Target: a formation energy of −1.2610 eV/atom, within 0.0500 eV/atom, among 10 crystals of three elements. Candidates are calculated sequentially with PBEsol in GPAW. Values of mean nearest-neighbour distance from earlier calculations are available for all candidates:

```
candidate	mean nearest-neighbour distance (Å)
GeSn6C5 (Pmm2)	2.219
Zr3TiN4 (P4/mmm)	2.182
V4C3N (Pm-3m)	2.059
Co2NiPd (P4/mmm)	2.484
Ni2Pt4Ge3 (Amm2)	2.449
Pd4SiGe3 (Pm)	2.470
MnTeS (Pca2_1)	2.382
Ti2AlN (P6_3/mmc)	2.253
CaBe2P2 (P-3m1)	2.355
Ag2PbS2 (P-3m1)	2.674
```

In earlier results for crystals of three elements, crystals whose mean nearest-neighbour distance is larger mostly have a formation energy that is higher as well. This trend steers the search. The calculation for Zr3TiN4, the first candidate, yields a formation energy of −1.9053 eV/atom. The last result is short of the target, so the search moves to CaBe2P2, which has a larger mean nearest-neighbour distance (2.355 Å). It returns −0.7646 eV/atom. The last two results, joined by a straight line, indicate a mean nearest-neighbour distance of around 2.280 Å. The closest candidate still available is Ti2AlN (2.253 Å). Its result is −1.2772 eV/atom. This is the crystal the search was looking for, so it ends here.